Exercise: at which pressure does the longitudinal speed of sound of InSb (zinc blende) reach 3.68 km/s, within 0.02 km/s? Calculations with PBEsol in VASP answer this. The search is restricted to 0, 2, 4, 6 and 8 GPa, since no other settings can be run.

Start at 0 GPa: the result is 3.52 km/s.

An end setting was used first and its value is too low. Only one side is left to search, and 2 GPa comes next, with 3.67 km/s. This is within the tolerance, and the search stops here, after two runs.